For SiO2 (P6_3/mmc), we searched for the share of Si replaced by Ti at which the volume per atom equals 17.30 Å³ to within 0.40 Å³, using PBEsol as implemented in VASP. The setting can take only the values 0, 25, 50, 75 and 100 %, and no other values were available for the calculations.

Starting at 100 %, we obtain 24.20 Å³. Because the first run was made at an extreme setting and its value came out too high, the search can move in one direction only. With 50 %, the result is 20.60 Å³. The linear estimate based on the last two runs is about 4 %. At 0 %, the nearest setting available, the result is 17.13 Å³. At 0 %, the result of 17.13 Å³ lies within the tolerance, and the search ends after three runs.